LaClO (P4/nmm): which pressure gave the mean nearest-neighbour distance we were after

What we set out to find was the pressure that brought the mean nearest-neighbour distance of LaClO (P4/nmm) to 2.634 Å within 0.003 Å, using PET-MAD-S 1.6 calculations in UPET. Only the settings 0, 1.5, 3 and 4.5 GPa are admissible for the calculations.

We opened with a run at 0 GPa. It returned 2.653 Å. At this point the value was too high. We knew that pressure usually brings the atoms closer together, so we moved to 3 GPa, which gave 2.615 Å.

Going by a straight line through the two latest results, the target sat at roughly 1.5 GPa. The closest setting on offer was 1.5 GPa, which came out at 2.635 Å. That was within the tolerance, so we stopped there.